A crystal with a maximum zone-centre phonon frequency without LO shift of 393.32 cm⁻¹, within a tolerance of 20.00 cm⁻¹, is sought among 12 crystals that contain lithium. Calculations are performed one crystal at a time, with MACE-MPA-0 in MACE 0.3.16.

Earlier calculations provide the volume per atom for every candidate, as shown below.

| candidate | structure | volume per atom (Å³) |
|---|---|---|
| LiTbSn | half-Heusler | 24.12 |
| LiAl2Co | Heusler | 12.42 |
| LiSbSe2 | P3m1 | 29.52 |
| Li4HgP2 | R-3m | 19.24 |
| Li3Pd | Cu3Au type | 15.03 |
| LiGaAgPt | F-43m | 15.52 |
| LiGeNO | Pca2_1 | 11.36 |
| LiInSe2 | I-42d | 26.93 |
| LiGaO2 | P6_3/mmc | 11.27 |
| Li3AlGa2O6 | P-31m | 9.07 |
| Li2Pd3Se8S | R-3m | 22.08 |
| Li2NbF6 | P-31m | 11.89 |

The choice of candidates is guided by earlier results for crystals that contain lithium, in which a larger volume per atom mostly goes with a lower maximum zone-centre phonon frequency without LO shift.

Li2Pd3Se8S was calculated first and yielded 329.06 cm⁻¹. Being below the target, the result points to a smaller volume per atom. For Li4HgP2 (volume per atom 19.24 Å³), the calculation gave 356.46 cm⁻¹. A straight line through the last two results put the target at a volume per atom of about 15.42 Å³. Of the remaining candidates, LiGaAgPt came nearest (15.52 Å³) and gave 317.22 cm⁻¹. The result for LiGaAgPt moved away from the target, contrary to the rule of thumb, so the volume per atom is evidently not the only factor. The search continues. To bring the value up, the next pick had a smaller volume per atom. It was LiAl2Co, whose volume per atom was 12.42 Å³, and the result was 467.11 cm⁻¹. Joining the last two results by a straight line, the target corresponds to a volume per atom of approximately 13.95 Å³. The calculation for Li3Pd, the nearest remaining candidate at 15.03 Å³, gave 383.43 cm⁻¹. The search concludes with Li3Pd, for which 383.43 cm⁻¹ is obtained, within tolerance of the target.